**Screening crystals of space group Cmmm for a chosen Fermi velocity**

Among 12 crystals of space group Cmmm, I looked for one with a Fermi velocity of 3.417 ×10⁵ m/s (within 0.300 ×10⁵ m/s), calculating the candidates one after another with AM05 in VASP.

The candidates and their mean nearest-neighbour distances, as obtained in earlier calculations, are as follows:

```
candidate  mean nearest-neighbour distance (Å)
AlCo2Mo                                 2.5294
NbCo2Mo                                 2.6186
NiCu                                    2.4162
NbMo3                                   2.6992
TaMo3                                   2.7001
Ag3Au                                   2.8645
Al3Cu                                   2.7232
Co2WMo                                  2.6015
TaCo2Mo                                 2.6202
TiSi                                    2.6204
TiMo3                                   2.6859
TiCo2Mo                                 2.5716
```

For crystals of space group Cmmm, earlier results show that the Fermi velocity is mostly higher where the mean nearest-neighbour distance is larger, so the search follows that trend.

1. For the first candidate, Co2WMo, the calculated Fermi velocity is 4.799 ×10⁵ m/s.
2. As the result lies above the target, the search continues with AlCo2Mo, where the mean nearest-neighbour distance is smaller at 2.5294 Å, and obtains 2.742 ×10⁵ m/s.
3. A straight line through the last two results puts the target at a mean nearest-neighbour distance of about 2.5531 Å. Of the remaining candidates, TiCo2Mo comes closest at 2.5716 Å, and it gives 3.363 ×10⁵ m/s.

This is the crystal we were looking for, so the search stops here.